The objective is to find, among 10 crystals of the CdI2 type, a crystal whose degree of spin polarisation near the Fermi level is 70.40 % within 2.00 %. Each candidate is calculated separately with r2SCAN in VASP 6.6.1. All crystal structures had been relaxed with PBE before the present calculations were made. Each candidate is listed below together with its known mean atomic mass.

```
candidate,mean atomic mass (u)
Co2Ir,103.4
Fe2Pt,102.3
Co2Rh,73.6
CoCu2,62.0
Al2Co,37.6
Mg2Co,35.8
Ni2Rh,73.4
Co2Pd,74.8
Ni2Pt,104.2
Ni2Pd,74.6
```

Among crystals of the CdI2 type, a higher mean atomic mass has in earlier results mostly gone with a higher degree of spin polarisation near the Fermi level. The choice of candidates is guided accordingly.

The first candidate is Co2Pd, whose degree of spin polarisation near the Fermi level comes out as 65.42 %. Since the result falls short of the target, the next candidate should have a higher mean atomic mass. This is Fe2Pt (102.3 u), which gives 60.22 %. Contrary to the rule of thumb, the result for Fe2Pt is further from the target than before. This shows that the mean atomic mass is not all that matters, and the search goes on. To raise the result, the next crystal has a higher mean atomic mass: Ni2Pt, at 104.2 u. Its calculation gives 71.64 %. This is the crystal that was sought, and the search ends.